Search across 9 crystals that contain silver. Target maximum atomic spin moment: 2.71 μB ± 0.08 μB. Each candidate is run with PBEsol in GPAW. Density of states near the Fermi level of the candidates, from earlier calculations:

```
candidate,DOS within 0.2 eV of the Fermi level (states/eV per atom)
Co2Cu3AgSn2 (R3m),0.59
Co2CuAg (P2/m),1.03
Mn3Zn5Ag2 (P4/mmm),0.53
MnAg2Sn (Heusler),0.33
Co2Ag (I4/mcm),0.98
Fe2Co4AgSi (R-3m),0.45
CoCuAgBi (P3m1),0.79
Co3Ag3Sn2 (Pm),0.98
NiAg (P3m1),1.11
```

Guide for the selection: in earlier results for crystals that contain silver, densities of states near the Fermi level and maximum atomic spin moments mostly move in opposite directions. Starting point Co2Cu3AgSn2, result 0.81 μB. The result is below target, so Fe2Co4AgSi, with a lower density of states near the Fermi level of 0.45 states/eV per atom, is next. It gives 2.64 μB. Match found after two runs: this is the crystal that was sought.